The aim is to find, among 11 crystals that contain indium, one whose mean nearest-neighbour distance equals 1.785 Å within 0.030 Å. Candidates are calculated one at a time with PBEsol, using VASP.

For each candidate, the mean atomic mass is available in advance, as listed below.

| candidate | structure | mean atomic mass (u) |
|---|---|---|
| AlIn3N4 | Pm | 53.4 |
| In3Pd | I4/mmm | 112.7 |
| LuGaIn2O6 | P-6m2 | 57.0 |
| AlGaInSb2As | C222 | 88.3 |
| GaInBi2S6 | P-6m2 | 79.5 |
| ScInN2 | Pmmn | 46.9 |
| Al2Ga3InP6 | P3m1 | 47.0 |
| AlGa2In2As5 | Cm | 77.1 |
| ScTiInSiO7 | P1 | 31.6 |
| AlGaInSbAs2 | Pm | 80.5 |
| LiIn3Ni6Sb3 | P-6m2 | 82.2 |

Earlier results for crystals that contain indium link a higher mean atomic mass to a larger mean nearest-neighbour distance in most cases, and the candidates are chosen accordingly.

We start with AlGaInSbAs2, which gives 2.526 Å. To lower the result, we select ScTiInSiO7, with a lower mean atomic mass of 31.6 u. Its value is 1.784 Å. This matches the target of 1.785 Å, so the search ends with this crystal.